Among 10 crystals that contain calcium, we looked for a volume per atom of 17.615 Å³, within 0.600 Å³. The volume per atom was computed with rev-vdW-DF2 in Quantum ESPRESSO for one candidate at a time.

The table lists the mean atomic mass of each candidate, which was already known.

| candidate | structure | mean atomic mass (u) |
|---|---|---|
| SrCaBr4 | P4/nmm | 74.6 |
| Ca3SnI8 | P3m1 | 104.5 |
| CaZnGeAs2 | P-6m2 | 65.6 |
| Ca3SnCl8 | P3m1 | 43.5 |
| Ca3SnBr8 | P3m1 | 73.2 |
| Ca2SO | P-4m2 | 32.1 |
| CaZnGeBi2 | P-6m2 | 119.2 |
| CaCl2 | R-3m | 37.0 |
| CaPbF4 | P4/nmm | 53.9 |
| CaInH2N | P-6m2 | 34.2 |

The choice of candidates followed a trend from earlier results for crystals that contain calcium. In these, the mean atomic mass and the volume per atom mostly rise together.

The first calculation, for CaInH2N, gives 20.316 Å³.

To lower the result, we chose Ca2SO, whose mean atomic mass is lower (32.1 u). This gives 17.455 Å³.

This crystal meets the target of 17.615 Å³, and the search ends.